The aim was a lattice parameter a of 4.720 Å for Hf3TiO8 (P2/m), to within 0.005 Å, by adjusting the pressure. The calculations used r2SCAN in VASP. No settings other than 0, 1.5, 3 and 6 GPa can be used for the runs.

At 1.5 GPa, the calculation gives 4.743 Å. At this point the result is too high. It is known that pressure usually shortens the lattice parameters, so the search moves to 3 GPa. This gives 4.732 Å. Drawing a straight line through the two most recent points puts the target near 4.6 GPa, so the next run is at 6 GPa, the closest setting available, and it yields 4.709 Å. The target of 4.720 Å falls between the results obtained at the neighbouring settings 3 GPa and 6 GPa. Neither is within the tolerance, so no setting is found. The closest result is the one for 6 GPa, namely 4.709 Å. A linear estimate between the two points gives about 4.6 GPa.